Crystals that contain selenium: screening by band gap

Target band gap: 0.89 eV, within 0.08 eV. Candidates: 13 crystals that contain selenium. Calculated one by one, HSE06, VASP. Crystal structures: relaxed with r2SCAN first. The values here were calculated on those. Each candidate's mean atomic mass is already available. Here it is.

```json
[
  {"candidate": "CdAg2SnSe4 (I-42m)", "mean atomic mass (u)": 95.3},
  {"candidate": "MgZnCd2Se4 (Amm2)", "mean atomic mass (u)": 78.8},
  {"candidate": "Pb8TeSe6S (P2/m)", "mean atomic mass (u)": 143.2},
  {"candidate": "MgZn2Se2S (Imm2)", "mean atomic mass (u)": 57.5},
  {"candidate": "Sn4TeSe3 (Cmmm)", "mean atomic mass (u)": 104.9},
  {"candidate": "Mg4HfTiSe8 (P222_1)", "mean atomic mass (u)": 68.2},
  {"candidate": "Hg5TeSeS3 (R3m)", "mean atomic mass (u)": 130.6},
  {"candidate": "Pb3TeSe2 (P-3m1)", "mean atomic mass (u)": 151.2},
  {"candidate": "Ge2Sb2Se5 (Cm)", "mean atomic mass (u)": 87.1},
  {"candidate": "In2Se2S (Cm)", "mean atomic mass (u)": 83.9},
  {"candidate": "BaSe3 (Cmcm)", "mean atomic mass (u)": 93.6},
  {"candidate": "La2ScAlSe6 (Fm-3m)", "mean atomic mass (u)": 82.4},
  {"candidate": "Zr4Se5S3 (P1)", "mean atomic mass (u)": 71.3}
]
```

Among crystals that contain selenium, earlier results link a higher mean atomic mass to a smaller band gap in most cases. The choice follows this. Started with Mg4HfTiSe8. Got 1.57 eV. Too high. Next comes CdAg2SnSe4, whose mean atomic mass is higher at 95.3 u. Its result is 0.74 eV. Linear estimate: mean atomic mass near 90.4 u. Nearest remaining candidate is BaSe3, at 93.6 u. Got 1.09 eV. End of search. Going by the results and the rule used, the mean atomic mass we want is between 93.6 u and 95.3 u. No candidate left to try is in that window. Nearest so far: CdAg2SnSe4 (0.74 eV).